The electron affinity of SiC (zinc blende) as a function of thickness of a hydrogen-capped film with (110) faces

The question here: at what thickness of a hydrogen-capped film with (110) faces does the electron affinity of SiC (zinc blende) reach 2.803 eV, within 0.020 eV? We answer it with LDA calculations in GPAW. The crystal structures had been relaxed beforehand, using PBE. In this set of calculations, runs are possible at 4.7, 6.2, 7.8 and 9.3 Å and nowhere in between.

We start at 7.8 Å and get 3.271 eV. This lies above the target. To see which way the value moves, we run at 4.7 Å as well and get 2.805 eV. That is within the tolerance, so the search ends here after two runs.